Target: a minimum direct gap of 0.66 eV, within 0.03 eV. Candidates: 11 crystals that contain tellurium. Method: r2SCAN+D3(BJ) in GPAW, one candidate per run.

Earlier calculations give the formation energy of each candidate:

| candidate | formation energy (eV/atom) |
|---|---|
| BiSbTeSe2 (R3m) | −0.2649 |
| Mo2TeSe2S (P2_1/m) | −0.7121 |
| Mo3TeSe5 (Cm) | −0.6786 |
| Ga8Te3Se3S2 (Pm) | −0.5892 |
| W2TeSe2S (Cm) | −0.5680 |
| AlGaTe2 (P3m1) | −0.4364 |
| Bi2Sb2Te5Se (R3m) | −0.2141 |
| Sc6Te7Se2 (C2/m) | −1.5156 |
| Al2TeSe (P-6m2) | −0.5905 |
| W2Mo2Te5S3 (Pm) | −0.4834 |
| Bi2Te2Se (Cm) | −0.2373 |

Among crystals that contain tellurium, those with a higher formation energy mostly have a smaller minimum direct gap, according to earlier results. The search uses this trend.

For W2Mo2Te5S3, the first candidate, the minimum direct gap is 0.93 eV. This is too high, so a crystal with a higher formation energy is next: Bi2Te2Se, with −0.2373 eV/atom. It gives 0.68 eV. This is the crystal sought. In total, two runs were made.